Searching crystals of space group Imm2 that contain phosphorus for a target shear modulus

Among 14 crystals of space group Imm2 that contain phosphorus, we look for one with a shear modulus of 30.4 GPa, to within 0.8 GPa. Candidates are calculated one after another with PET-MAD-S 1.6 in UPET.

Previous calculations supply the mean nearest-neighbour distance for all candidates. They are collected in the following table.

```
candidate     mean nearest-neighbour distance (Å)
Al3SbAsP                                     2.47
Al5Sb4P                                      2.56
AlIn2As2P                                    2.52
Ga2In3P5                                     2.43
In3SbAsP                                     2.65
AlGa4P5                                      2.36
Al4GaAs2P3                                   2.39
Ga2InSbP2                                    2.45
Al5As4P                                      2.43
Ga3SbAsP                                     2.46
In5As4P                                      2.61
Ga5Sb3P2                                     2.46
Ga6In2BiAs6P                                 2.48
Ga5As4P                                      2.42
```

The choice of candidate rests on a trend from earlier results for crystals of space group Imm2 that contain phosphorus. Those with a larger mean nearest-neighbour distance mostly show a lower shear modulus.

The first candidate is Al3SbAsP, with a shear modulus of 36.8 GPa.

The value exceeds the target. A crystal with a larger mean nearest-neighbour distance is next, Al5Sb4P with 2.56 Å, and it gives 30.9 GPa.

This crystal is the one sought, and the search ends.